Finding the biaxial strain in the (001) plane at which Ge2SiN4 (spinel) reaches a given band gap

This search looked for the biaxial strain in the (001) plane that brought the band gap of Ge2SiN4 (spinel) to 1.484 eV, with a tolerance of 0.008 eV, using PBEsol in VASP. The set of settings at which runs could be made was restricted to -2.25, -1.5, -0.75 and 0 %.

Starting at 0 %, the calculated value was 1.650 eV.

A value that was too high came from the first run, which had used the setting at the end of the range. The search therefore continued with -0.75 % on the only side left, and this run gave 1.596 eV.

The last two runs, joined by a straight line, pointed to about -2.31 %. At -2.25 %, the closest available setting, the result was 1.483 eV.

The result lay close enough to the target of 1.484 eV, so the search stopped here.